Search for the strain along [010] under uniaxial stress that brings the transverse strain of Zr2HfNb2N5 (Cm) to 1.02 %, within 0.09 %, using PET-MAD-S 1.6 calculations in UPET. Only -3, -1.5, +1.5 and +3 % can be run, and nothing else is available.

First run at +3 %: -0.91 %. The result is too low, and a crystal that is stretched in one direction usually shrinks across it. Moved to +1.5 % accordingly, which gives -0.45 %.

A straight line through the last two runs reaches the target at about -3.3 %. Nearest available setting is -3 %, which gives 0.98 %. Inside the tolerance, so search finished. Total: three runs.

The runs, tabulated in the order they were performed:

| strain (%) | transverse strain (%) |
|---|---|
| 3 | -0.91 |
| 1.5 | -0.45 |
| -3 | 0.98 |